# Finding the uniaxial strain along z that gives MoS2 (P6_3/mmc) a chosen pressure

The aim here is a pressure of 0.96 GPa for MoS2 (P6_3/mmc), to within 0.07 GPa, by adjusting the uniaxial strain along z. Each trial is a calculation with PBEsol in the unnamed plane-wave code. It helps to keep in mind that the calculations cover just -3, -2.4, -1.8, -1.2 and -0.6 %, and nothing beyond these settings.

Starting at -2.4 %, the calculation returns 1.31 GPa. The value so far is too high. Since stretching a crystal lowers the pressure in it, the next setting to try is -1.2 %, on the side this points to. It gives 0.58 GPa. A linear estimate from the last two runs puts the target near -1.82 %. The nearest setting we can use is -1.8 %, and it yields 0.93 GPa. With this, the target of 0.96 GPa is met within the tolerance, and no further runs are needed.